For Zn2TeS (P3m1), which biaxial strain in the (11-20) plane gives a mean nearest-neighbour distance of 2.3725 Å, to within 0.0010 Å? Calculations with LDA, run in CP2K 2026.2, will tell us. The set of available settings is limited to -2.25, -1.5, -0.75 and 0 %.

The first calculation is made at 0 % and gives 2.3817 Å. The current value is too high, and stretching a crystal usually moves its atoms apart. This points towards -1.5 %, where the result is 2.3630 Å. A linear estimate from the last two runs puts the target at about -0.74 %. The nearest setting we can use is -0.75 %, giving 2.3720 Å. That is within the tolerance, so the search finishes after three runs.